We are looking among 11 indium-doped crystals for one with a change in volume per atom of 1.2 %, to within 0.1 %. Each candidate is calculated separately with PBE in Quantum ESPRESSO 7.5.

From earlier calculations we already know the distance to the site's neighbours of every candidate. Here they are:

```
candidate  crystal structure                                                                 defect  mean distance to neighbours (Å)
HgPd                  P4/mmm                                             In-doped, cell of 32 atoms                           2.9314
MgTiB2O6                 R-3                                             In-doped, cell of 40 atoms                           2.1958
GaMo6As                 Pm-3                                             In-doped, cell of 32 atoms                           2.8344
SnO2                    Pa-3                                             In-doped, cell of 24 atoms                           2.1917
LuNbSi2O8              I-4m2                                             In-doped, cell of 48 atoms                           1.9980
MgZnO2                  Ama2                                             In-doped, cell of 32 atoms                           2.1185
Li4ZnH3N3               Imm2                                             In-doped, cell of 44 atoms                           2.2395
TaSiC2                  P3m1   In-doped, +1.5% biaxial strain in the (0001) plane, cell of 32 atoms                           2.2114
LaAl2Ge2               P-3m1                                             In-doped, cell of 30 atoms                           2.7042
Al4RuMo                 Cmmm                                             In-doped, cell of 36 atoms                           2.9376
Sr2TlAsI2              P-6m2  In-doped, +0.75% biaxial strain in the (0001) plane, cell of 24 atoms                           3.5365
```

Earlier results for indium-doped crystals show that those with a larger distance to the site's neighbours mostly have a smaller change in volume per atom. We use this to guide the choice among the candidates. We begin with In-doped TaSiC2 and obtain 0.6 %. Below target, so we go to In-doped LuNbSi2O8, whose distance to the site's neighbours is smaller at 1.9980 Å. Result: 3.4 %. Fitting a straight line to the last two results gives an estimated distance to the site's neighbours of 2.1657 Å. In-doped SnO2, at 2.1917 Å, is the best match left. It yields 1.3 %. That meets the target of 1.2 % within the tolerance, and the search stops here.